**Matching a wanted volume per atom among crystals of space group P-6m2**

We look among 10 crystals of space group P-6m2 for a volume per atom of 17.73 Å³, within 0.80 Å³. The volume per atom is computed for a single candidate at a time, using LDA in VASP 6.6.1. One property is known from the start: the mean atomic mass. The table lists it for every candidate.

```
candidate,mean atomic mass (u)
Al3Cu3Ru2,59.2
NaTaSeS,78.7
NbWS4,67.5
Cd2IBr3,98.6
LuIn2Bi2As,149.6
Lu2ScGaSe6,93.8
InSe,96.9
NbCu2BrN2,54.7
Sc3Ga3In2,71.7
Na2Hg2TeC,97.8
```

Earlier results give a useful hint, at least for crystals of space group P-6m2. The mean atomic masses and volumes per atom mostly move together. So a candidate with a higher mean atomic mass likely has a larger volume per atom.

1. The first candidate is Sc3Ga3In2. Its volume per atom comes out at 19.83 Å³.
2. To bring the value down, we need a lower mean atomic mass. NbWS4 has 67.5 u and gives 17.70 Å³.

That is close enough to 17.73 Å³. The search among the crystals ends here.